### Searching zirconium-doped crystals that contain oxygen for a given change in volume per atom

For 16 zirconium-doped crystals that contain oxygen I look for a change in volume per atom of 2.870 %, allowing 0.100 %. The change in volume per atom is calculated in VASP with r2SCAN, one candidate after another.

The distance to the site's neighbours of each candidate is known from earlier calculations and is listed below.

| candidate | crystal structure | defect | mean distance to neighbours (Å) |
|---|---|---|---|
| SrTiO3 | cubic perovskite | Zr-doped, cell of 35 atoms | 2.06 |
| TaNbO5 | P2/m | Zr-doped, cell of 28 atoms | 2.08 |
| RuO2 | P4_2/mnm | Zr-doped, cell of 24 atoms | 2.08 |
| K2NbBiO6 | Fm-3m | Zr-doped, cell of 40 atoms | 2.11 |
| YAlO3 | R32 | Zr-doped, cell of 40 atoms | 2.18 |
| YNbO4 | C2/c | Zr-doped, cell of 24 atoms | 2.02 |
| ScTaO4 | P2/c | Zr-doped, cell of 24 atoms | 2.12 |
| TiZn2O4 | P4_322 | Zr-doped, cell of 28 atoms | 2.09 |
| Na3BiO4 | P2/c | Zr-doped, cell of 32 atoms | 2.12 |
| BaSr2Ti3O9 | P-3m1 | Zr-doped, cell of 30 atoms | 2.07 |
| SnO2 | P4_2/mnm | Zr-doped, cell of 24 atoms | 2.10 |
| Hf2WMoO10 | Cm | Zr-doped, cell of 28 atoms | 2.13 |
| HfO2 | Pca2_1 | Zr-doped, cell of 24 atoms | 2.16 |
| BaSrTi2O6 | Amm2 | Zr-doped, cell of 30 atoms | 2.08 |
| Ba2TaBiO6 | R-3 | Zr-doped, cell of 40 atoms | 2.09 |
| La2O3 | P-3m1 | Zr-doped, cell of 30 atoms | 2.27 |

Among zirconium-doped crystals that contain oxygen, a larger distance to the site's neighbours has mostly gone with a smaller change in volume per atom in earlier results. I let this guide which candidate to try.

The first candidate is Zr-doped HfO2, and its change in volume per atom comes out as 0.479 %. To bring the value up I take Zr-doped BaSr2Ti3O9, whose distance to the site's neighbours of 2.07 Å is smaller. It yields 2.898 %. With this result the crystal matches the target, and I stop.